This memo sets out a search among 14 molybdenum vacancies in crystals that contain sulfur for a defect formation energy of 5.592 eV within 0.080 eV, calculating one candidate at a time with PET-OMat-S+D3(BJ) in UPET 0.3.1.

The table below lists the maximum shift of a host atom of every candidate, as obtained in earlier calculations.

| candidate | crystal structure | defect | max. shift of a host atom (Å) |
|---|---|---|---|
| Mo4Te3S5 | P3m1 | Mo vacancy (site 1 of 4), cell of 35 atoms | 0.18 |
| WMoSe3S | P3m1 | Mo vacancy, −2% biaxial strain in the (0001) plane, cell of 23 atoms | 0.07 |
| Mo2TeSeS2 | P3m1 | Mo vacancy (next to 6 S), cell of 23 atoms | 0.06 |
| Mo2SeS3 | P3m1 | Mo vacancy (next to 3 S and 3 Se), cell of 23 atoms | 0.14 |
| Mo4TeSe4S3 | Pm | Mo vacancy (next to 3 S, 2 Se and 1 Te), cell of 23 atoms | 0.50 |
| MoTeS | P-3m1 | Mo vacancy (next to 6 S), cell of 35 atoms | 0.21 |
| W2Mo2TeS7 | P3m1 | Mo vacancy (site 1 of 2), cell of 35 atoms | 0.18 |
| WMo3S8 | Pmm2 | Mo vacancy (site 3 of 3), cell of 23 atoms | 0.03 |
| WMo3Se2S6 | P3m1 | Mo vacancy (site 3 of 3), cell of 35 atoms | 0.15 |
| WMo3Se6S2 | Cm | Mo vacancy (site 3 of 3), cell of 23 atoms | 0.24 |
| W3MoS8 | P-6m2 | Mo vacancy, cell of 47 atoms | 0.06 |
| W2Mo2Se7S | P3m1 | Mo vacancy (site 2 of 2), cell of 35 atoms | 0.07 |
| Mo4Se7S | P3m1 | Mo vacancy (site 1 of 4), cell of 35 atoms | 0.19 |
| WMoS4 | P-6m2 | Mo vacancy, cell of 23 atoms | 0.03 |

For molybdenum vacancies in crystals that contain sulfur, previous results indicate that the defect formation energy is mostly lower where the maximum shift of a host atom is larger. The choice of the next candidate follows this trend.

First candidate: the Mo vacancy in WMo3Se6S2, giving a defect formation energy of 5.072 eV.

The value falls short of the target. We therefore moved to the Mo vacancy in Mo4Te3S5, whose maximum shift of a host atom is smaller at 0.18 Å, and obtained 3.770 eV.

The Mo vacancy in Mo4Te3S5 went the wrong way, against the expected trend. Evidently the maximum shift of a host atom does not decide the matter alone. Next comes the Mo vacancy in WMoS4, chosen for its smaller maximum shift of a host atom of 0.03 Å because the last result was too low, and it yields 6.640 eV.

The value exceeds the target. We therefore moved to the Mo vacancy in WMo3Se2S6, whose maximum shift of a host atom is larger at 0.15 Å, and obtained 5.369 eV.

From the last two results, a linear estimate puts the target at a maximum shift of a host atom of roughly 0.13 Å. Among those left, the Mo vacancy in Mo2SeS3 is nearest with 0.14 Å. It yielded 5.542 eV.

This crystal fits the target, and the search stops here.